Let's find the biaxial strain in the (10-10) plane at which the mean nearest-neighbour distance of YNi4B (P6/mmm) hits 2.240 Å, within 0.001 Å. We use VASP with r2SCAN for each run. Keep in mind that runs are possible only at 0, +1.2, +2.4 and +3.6 %, and at no other setting.

At 0 %, our first calculation comes out at 2.236 Å.

The value so far is too low. We know that stretching a crystal usually moves its atoms apart, so the next setting should be on the side this points to. That is +1.2 %, and it gives 2.240 Å. This is close enough to 2.240 Å, and we can stop after two runs.